The aim was to find the pressure that brings the mean nearest-neighbour distance of Mn3Fe5 (Cmm2) to 2.374 Å, within 0.002 Å. The calculations used PBEsol in VASP 6.6.1. The calculations are limited to 0, 3, 6, 9 and 12 GPa.

At 0 GPa, the first calculation gave 2.389 Å. So far the result is too high. It is known that pressure usually brings the atoms closer together. The search therefore moves to 6 GPa. There the value is 2.371 Å. Because the target lies between the results for 0 GPa and 6 GPa, we chose 3 GPa in between. This run gave 2.379 Å. The search ends without a suitable setting. The neighbouring settings 3 GPa and 6 GPa bracket the target of 2.374 Å. Both results lie outside the tolerance. The nearer result is 2.371 Å, obtained at 6 GPa. Linear interpolation places the target at about 4.9 GPa.